# Which of the films with (100) faces has the wanted minimum direct gap

Problem: which of 11 films with (100) faces has a minimum direct gap of 1.34 eV, within 0.10 eV? I calculate the minimum direct gap with LDA in SIESTA 5.4.2, one candidate at a time.

From earlier calculations, the candidates have the following mean nearest-neighbour distances.

```
candidate             crystal structure                    film  mean nearest-neighbour distance (Å)
K5Ba2Sb3(100)                    I4/mmm                  11.6 Å                               3.4079
GaInTe5(100)                        I-4                  11.9 Å                               2.6957
Al2Ga2In2Sb3As3(100)                  –  8 Å, Sb at the surface                               2.5115
ZnSiO3(100)                        C2/m                  17.6 Å                               1.7922
ZnHg2Te2Se(100)                    Imm2                   6.6 Å                               2.6158
HfTiO4(100)                       I-4m2                   3.9 Å                               1.8786
AlGaInAs3(100)                        –  8 Å, As at the surface                               2.4720
SrCu2S2(100)                     I4/mmm                  11.2 Å                               2.3916
ZnO(100)                       P4_2/mnm                  11.0 Å                               1.8858
TiO2(100)                          Pbcn                   4.6 Å                               1.7826
Al2Ga2In2As3P3(100)                   –   8 Å, P at the surface                               2.4128
```

Among films with (100) faces, a larger mean nearest-neighbour distance has mostly gone with a smaller minimum direct gap in earlier results, and this guides my choice.

I start with GaInTe5(100), whose minimum direct gap comes out as 0.88 eV.

Since that falls short, I pick AlGaInAs3(100), with the smaller mean nearest-neighbour distance of 2.4720 Å. Its result is 1.21 eV.

A straight line through the last two results puts the target at a mean nearest-neighbour distance of about 2.3839 Å. Of the crystals left, SrCu2S2(100) comes nearest (2.3916 Å), and it gives 0.42 eV.

Contrary to the rule of thumb, SrCu2S2(100) brings me further from the target. I note that the mean nearest-neighbour distance is not all that counts and carry on. To bring the value up I need a smaller mean nearest-neighbour distance, so I calculate HfTiO4(100) (1.8786 Å) and find 4.05 eV.

The value is too high, so the next candidate is ZnO(100), with a larger mean nearest-neighbour distance of 1.8858 Å. It yields 1.28 eV.

That matches the target of 1.34 eV within the tolerance, so I stop here.